For 15 crystals of space group I4/mmm, the mean nearest-neighbour distance is computed candidate by candidate with PET-OMAD-S in UPET 0.3.1 until one reaches 1.744 Å within 0.040 Å. For guidance, the already known mean atomic mass of the candidates is tabulated below.

\begin{tabular}{lr}
\hline
candidate & mean atomic mass (u) \\
\hline
CaRh2Si2 & 60.4 \\
RbN2 & 37.8 \\
ScAg2 & 86.9 \\
La4Ni3O8 & 57.3 \\
NbAl3 & 43.5 \\
MgC2 & 16.1 \\
V2Mo & 65.9 \\
Nb8In & 95.3 \\
Ba3In2Cl2O5 & 66.0 \\
LaC2 & 54.3 \\
ZnPb2H6 & 54.0 \\
Zr4GeO10 & 39.8 \\
ZrSi2 & 49.1 \\
Hf3CN2 & 95.9 \\
W2Si3 & 90.4 \\
\hline
\end{tabular}

The selection is guided by earlier results for crystals of space group I4/mmm: in these, mean atomic mass and mean nearest-neighbour distance mostly increase together. Starting with ZnPb2H6, the mean nearest-neighbour distance is 2.041 Å. This is above the target, so the next candidate has a lower mean atomic mass: RbN2, with a mean atomic mass of 37.8 u. It gives 1.728 Å. RbN2 meets the target with 1.728 Å (target 1.744 Å), after two runs.